Calculations with PBEsol in the unnamed code are made for one candidate after another, to find which of 10 crystals that contain indium has a minimum direct gap of 1.57 eV within 0.07 eV. The table below lists the volume per atom for each candidate, taken from earlier calculations.

\begin{tabular}{lr}
\hline
candidate & volume per atom (Å³) \\
\hline
Cs2NaInH6 (Fm-3m) & 16.6 \\
TlInTe2 (I4/mcm) & 31.5 \\
InP (wurtzite) & 25.4 \\
InP (zinc blende) & 25.4 \\
K2NaInF6 (Fm-3m) & 15.8 \\
MgInGaO4 (R3m) & 11.7 \\
InS (Pnnm) & 23.1 \\
CdIn2Se4 (P-42m) & 28.2 \\
In2O3 (corundum) & 12.8 \\
In2S3 (corundum) & 22.0 \\
\hline
\end{tabular}

Among crystals that contain indium, a larger volume per atom has in earlier results mostly gone with a smaller minimum direct gap. The search makes use of this.

First, In2S3 is calculated, giving 0.68 eV.

The result falls short of the target, so the search turns to a smaller volume per atom. With Cs2NaInH6, whose volume per atom is 16.6 Å³, the value is 1.62 eV.

This crystal fulfils the requirement. No further candidates are examined.